Among 12 crystals that contain arsenic, one with a minimum direct gap of 0.416 eV, within 0.060 eV, is sought. Calculations use PBE in Quantum ESPRESSO 7.5, one candidate per run. Geometries come from an earlier relaxation with PBEsol.

The candidates, with their known mean atomic mass:

| candidate | structure | mean atomic mass (u) |
|---|---|---|
| Al3Ga2AsP4 | Cm | 41.9 |
| KMgAs | P6_3mc | 46.1 |
| LuGaAsP | Pmm2 | 87.6 |
| In5As2P3 | I-4m2 | 81.7 |
| Al2Ga5As6P | R3m | 63.1 |
| BAsO4 | I-4 | 25.0 |
| Ga2AsP | P-4m2 | 61.3 |
| GaAlAs2 | P-4m2 | 61.6 |
| Al4Sb3As | R3m | 68.5 |
| AlGa2As3 | Imm2 | 65.2 |
| Mg2AsI | R3m | 62.6 |
| Ga5InAs3P3 | Pm | 65.1 |

In earlier results for crystals that contain arsenic, the mean atomic mass and the minimum direct gap mostly move in opposite directions. A candidate with a higher mean atomic mass is therefore expected to have a smaller minimum direct gap.

First run: Ga5InAs3P3, giving 0.670 eV. The result is above target. Next is Al4Sb3As, with a higher mean atomic mass of 68.5 u, giving 0.406 eV. The target is met within the tolerance, and this crystal ends the search.